Goal of this workflow: among 8 crystals of space group Pnnm, find one whose band gap is within 0.1 eV of 0.4 eV. The candidates are calculated one at a time in VASP at the PBEsol level.

For reference, the candidates and their formation energies from earlier calculations are:

```json
[
  {"candidate": "IrTe2", "formation energy (eV/atom)": -0.2246},
  {"candidate": "MnCrBi2", "formation energy (eV/atom)": 0.3553},
  {"candidate": "MgBe2B2O6", "formation energy (eV/atom)": -2.4566},
  {"candidate": "LiAgS2", "formation energy (eV/atom)": -0.4242},
  {"candidate": "Pt2Si", "formation energy (eV/atom)": -0.4901},
  {"candidate": "LaAuSe2", "formation energy (eV/atom)": -1.2208},
  {"candidate": "LaAuS2", "formation energy (eV/atom)": -1.3887},
  {"candidate": "LaAuO2", "formation energy (eV/atom)": -2.1185}
]
```

Among crystals of space group Pnnm, a higher formation energy has mostly gone with a smaller band gap in earlier results, and the search uses this to choose candidates.

Our first calculation is for MgBe2B2O6, with a result of 6.0 eV. The result is above the target. Next is MnCrBi2, whose formation energy is higher at 0.3553 eV/atom, and it comes out at 0.0 eV. Since we fell short, the next choice is LiAgS2, with a lower formation energy of -0.4242 eV/atom. Its result is 0.4 eV. This is the crystal we were looking for, and the search ends here.